Control of the minimum direct gap of WMo2TeO12 (P4) through the biaxial strain in the (100) plane

The question here is at which biaxial strain in the (100) plane the minimum direct gap of WMo2TeO12 (P4) reaches 0.695 eV, within 0.005 eV. I answered it with PBEsol calculations in the unnamed code. Only a fixed set of settings could be run, namely -2.25, -1.5, -0.75 and 0 %.

A first run at -0.75 % resulted in 0.729 eV. The value was too high. Since one run alone does not indicate the direction, a second run followed at -1.5 %, giving 0.762 eV.

The last two runs, joined by a straight line, point to about +0.02 %. I therefore calculated at 0 % and obtained 0.696 eV. The result meets the target of 0.695 eV within the tolerance, which ended the search after three runs.